Which of the crystals of space group Amm2 has the wanted formation energy?

I have 12 crystals of space group Amm2 to choose from and want one with a formation energy of -0.735 eV/atom, within 0.100 eV/atom. The formation energy is calculated with r2SCAN in GPAW, candidate by candidate.

For every candidate I already know the mean atomic mass, as the following table shows.

```json
[
  {"candidate": "Ta3CoPd2Ge3", "mean atomic mass (u)": 114.72},
  {"candidate": "Hf2Ni8AsP3", "mean atomic mass (u)": 71.03},
  {"candidate": "Cd2Hg2TeSeS2", "mean atomic mass (u)": 112.09},
  {"candidate": "Ag5RhMo2", "mean atomic mass (u)": 104.27},
  {"candidate": "InAuSn", "mean atomic mass (u)": 143.50},
  {"candidate": "Ba3HfTi2O9", "mean atomic mass (u)": 55.35},
  {"candidate": "CaHf2PbO6", "mean atomic mass (u)": 70.03},
  {"candidate": "ZrHfPb2O6", "mean atomic mass (u)": 78.01},
  {"candidate": "TaNb4VN6", "mean atomic mass (u)": 57.30},
  {"candidate": "Hf3Nb5C7N", "mean atomic mass (u)": 68.63},
  {"candidate": "Y2Mg3Cd5", "mean atomic mass (u)": 81.28},
  {"candidate": "ZrTa5NiGe2", "mean atomic mass (u)": 133.33}
]
```

Within crystals of space group Amm2, the earlier data show that a higher mean atomic mass usually means a higher formation energy. This guides which crystal I look at next.

1. First I calculate Ta3CoPd2Ge3, which gives -0.320 eV/atom.
2. Too high, so the next candidate should have a lower mean atomic mass. I pick Ag5RhMo2, with 104.27 u, which gives 0.571 eV/atom.
3. I expected Ag5RhMo2 to come closer, but its result moved away from the target. The mean atomic mass is clearly not all that counts, so I continue. Since the value is too high, I choose a crystal with a lower mean atomic mass, namely Hf2Ni8AsP3 at 71.03 u. Its result is -0.716 eV/atom.

That matches the target of -0.735 eV/atom, and I stop after three runs.